The aim is to find the strain along [0001] under uniaxial stress at which the minimum direct gap of MgCdSn2O6 (R3) reaches 3.36 eV, within 0.01 eV, using HSE06@PBE calculations in GPAW. The crystal structures used here had been relaxed beforehand with r2SCAN. The available settings are 0, +1.5, +3 and +4.5 %, and runs at settings in between are not possible.

A first run at 0 % comes out at 3.47 eV.
Starting from an end setting gave a result that is too high. The search therefore proceeds in the one direction left open, to +3 %, where the result is 3.41 eV.
A straight line through the last two runs reaches the target at about +5.5 %. The nearest available setting is +4.5 %, which gives 3.36 eV.
This lies within the tolerance, so the search ends here.

For reference, all runs carried out so far are collected here in the order they were made.

| strain (%) | minimum direct gap (eV) |
|---|---|
| 0 | 3.47 |
| 3 | 3.41 |
| 4.5 | 3.36 |